## Share of Ca replaced by Pb required for a target Poisson's ratio in CaF2 (fluorite)

The question here is at which share of Ca replaced by Pb the Poisson's ratio of CaF2 (fluorite) reaches 0.357, within 0.003. Calculations with r2SCAN in VASP 6.6.1 are used to answer it. Runs are possible at 0, 25, 50, 75 and 100 % and at no other setting.

A first run at 75 % gives 0.341.

The value is too low, and a single run does not indicate the direction. A second run at 25 % therefore follows, and it gives 0.311.

Since the last step made things worse, the next run is at 100 %, on the opposite side. The result is 0.357.

That is within the accepted range of the target, so the search finishes here.